This record follows a search for the biaxial strain in the (001) plane that brings the density of Pb2P2O7 (P2_1/c) to 5.57 g/cm³, within 0.02 g/cm³. All runs used PBEsol in VASP 6.6.1. Calculations are available only at the following settings: 0, +1.5, +3 and +4.5 %.

We start at 0 %, which gives 5.72 g/cm³.

Given that the value is too high and that stretching a crystal usually lowers its density, the appropriate next setting is +3 %. It yields 5.42 g/cm³.

Drawing a straight line through the last two results, we expect the target at about +1.5 %. The run at +1.5 %, the nearest setting we can use, gives 5.57 g/cm³.

The result lies within the tolerance, and no further runs are needed.